For NbMo3S8 (P-6m2), we look for the strain along [0001] under uniaxial stress that gives a volume per atom of 17.21 Å³, accepting a deviation of 0.02 Å³. The runs are done with SIESTA 5.4.2 at the LDA level. Keep in mind that calculations are possible at -1.5, -0.75, 0, +0.75 and +1.5 % and at no other settings.

At +1.5 %, the first calculation gives 17.32 Å³.

Known from physics: stretching a crystal usually gives it more volume. With the current value too high, the search moves to +0.75 % and obtains 17.21 Å³. The result is within the tolerance, which completes the search. In total we made two runs.